**Among crystals that contain hafnium: which crystal has the minimum direct gap we need**

The task: among 13 crystals that contain hafnium, find one whose minimum direct gap is 4.68 eV, within 0.30 eV. We run HSE06 in the unnamed code for one crystal at a time.

Each candidate comes with a known mean atomic mass, listed here:

| candidate | mean atomic mass (u) |
|---|---|
| MgHfN2 (I4_1/amd) | 57.70 |
| HfSe2 (Pca2_1) | 112.14 |
| HfSiO4 (I4_1/amd) | 45.10 |
| Hf4PdPt3Ge4 (P-43m) | 141.34 |
| HfO2 (P2_1/c) | 70.16 |
| Hf2GeN4 (I-42d) | 69.38 |
| HfMnIrGe (F-43m) | 124.57 |
| HfS2 (Pca2_1) | 80.87 |
| MgHfF6 (R-3) | 39.60 |
| HfZnN2 (P3m1) | 67.97 |
| HfTiO4 (Pmc2_1) | 48.39 |
| HfCdN2 (I4_1/amd) | 79.73 |
| HfO2 (Pnma) | 70.16 |

Among crystals that contain hafnium, a higher mean atomic mass mostly goes with a smaller minimum direct gap, according to earlier results. That helps us pick the next candidate.

We begin with HfMnIrGe and get 1.10 eV. This is too low, so we go to a crystal with a lower mean atomic mass. That is HfS2, with 80.87 u. Its result is 2.34 eV. Too low. The next candidate should have a lower mean atomic mass. We choose MgHfN2, whose mean atomic mass is 57.70 u, and get 1.79 eV. MgHfN2 moved us away from the target. The mean atomic mass alone does not decide the result. The search continues. We are below the target. So we look for a lower mean atomic mass. MgHfF6, at 39.60 u, gives 9.71 eV. A straight line through the last two results puts the target at a mean atomic mass of about 51.10 u. Of the crystals left, HfTiO4 comes nearest, at 48.39 u. It gives 4.62 eV. That is close enough to 4.68 eV. This crystal is the one we wanted.